**Searching crystals that contain tungsten for a given density of states near the Fermi level**

Our target is a density of states near the Fermi level of 0.413 states/eV per atom, within 0.020 states/eV per atom, among 12 crystals that contain tungsten. The density of states near the Fermi level is calculated one crystal at a time with PBE in Quantum ESPRESSO. The geometries come from an earlier relaxation with PBEsol. We start from the known mean atomic mass of each candidate:

<table>
<tr><th>candidate</th><th>structure</th><th>mean atomic mass (u)</th></tr>
<tr><td>TaWCN</td><td>P3m1</td><td>97.70</td></tr>
<tr><td>NiWMo2</td><td>Cmm2</td><td>108.61</td></tr>
<tr><td>TaW</td><td>Cmmm</td><td>182.39</td></tr>
<tr><td>HfVWC3</td><td>P3m1</td><td>74.88</td></tr>
<tr><td>HfNbWC3</td><td>P3m1</td><td>81.88</td></tr>
<tr><td>TiAl6W</td><td>P4/mmm</td><td>49.20</td></tr>
<tr><td>Ti2TaWN4</td><td>P3m1</td><td>64.57</td></tr>
<tr><td>ReW2</td><td>Fmmm</td><td>184.63</td></tr>
<tr><td>VWO5</td><td>I4mm</td><td>44.97</td></tr>
<tr><td>HfTaWC3</td><td>P3m1</td><td>96.55</td></tr>
<tr><td>CuW</td><td>P4/nmm</td><td>123.69</td></tr>
<tr><td>CrWCN</td><td>P3m1</td><td>65.46</td></tr>
</table>

The choice is guided by earlier results for crystals that contain tungsten, in which those with a higher mean atomic mass mostly have a higher density of states near the Fermi level.

First up is HfVWC3, with a density of states near the Fermi level of 0.455 states/eV per atom. Too high, so we move to a lower mean atomic mass and try Ti2TaWN4 (64.57 u), which gives 0.402 states/eV per atom. So this is the crystal we wanted, and the search ends here.